At which biaxial strain in the (11-20) plane does the volume per atom of TaAgN2 (R-3m) come to 13.557 Å³, within 0.020 Å³? This is determined here with PBE calculations carried out in VASP 6.6.1. Runs can be carried out only at -0.5, 0, +0.5 and +1 %, so the answer has to be found among these settings.

The first calculation, at 0 %, gives 13.668 Å³. Stretching a crystal usually gives it more volume, as is known from physics. With the current value too high, this fixes the side on which the next setting lies, and -0.5 % was therefore run. Its result was 13.567 Å³. This result lies close enough to the target, so no further runs are needed.